Tuning the density of TaCo3 (R-3m) by strain along [0001] under uniaxial stress

Using SIESTA with PBEsol, the search determines the strain along [0001] under uniaxial stress at which the density of TaCo3 (R-3m) equals 12.888 g/cm³, within a tolerance of 0.020 g/cm³. Calculations are limited to a fixed set of settings, namely 0, +1.5, +3 and +4.5 %.

A first calculation at +3 % yields 12.667 g/cm³. The latest result is too low. The next setting is taken from the side indicated by the fact that stretching a crystal usually lowers its density, so the search proceeds to +1.5 %, where the value is 12.777 g/cm³.

Drawing a straight line through the two most recent results puts the target near 0.0 %, so the next run uses the closest available setting, 0 %, and obtains 12.886 g/cm³. The result is within the tolerance, so the workflow accepts it and stops the search.